### Finding a suitable longitudinal speed of sound among crystals of three elements

This example shows how to search 13 crystals of three elements for a longitudinal speed of sound of 3.8 km/s, to within 0.2 km/s, by calculating the longitudinal speed of sound of one candidate at a time with SevenNet-l3i5 in SevenNet. For every candidate we already know the mean atomic mass, as shown in the following table.

```
candidate	structure	mean atomic mass (u)
Ir8Si7Ge	R3	112.9
YAlO3	cubic perovskite	32.8
Cd4SeS3	P3m1	78.1
AlGa5N6	Cm	38.3
YInN2	I4_1/amd	57.9
GaInSb2	R-3m	107.0
VCoSi	half-Heusler	46.0
K3TlCl4	Pm-3m	57.9
Al2Co2Pt	I4/mmm	73.4
CaZrO3	Imma	35.9
MgSnO3	R32	38.2
Ba3PbO	Pm-3m	127.0
Nb4CN3	Pm-3m	53.2
```

In earlier results for crystals of three elements, the mean atomic mass and the longitudinal speed of sound mostly move in opposite directions, with a higher mean atomic mass going with a lower longitudinal speed of sound. This tells us which candidate to pick. We begin with CaZrO3, which gives a longitudinal speed of sound of 7.7 km/s. The result is above the target, so the next candidate should have a higher mean atomic mass. We choose GaInSb2, with 107.0 u, and get 3.2 km/s. The result is below the target, so the next candidate should have a lower mean atomic mass. We choose Cd4SeS3, with 78.1 u, and get 3.9 km/s. This is close enough, so this crystal is our answer after three runs.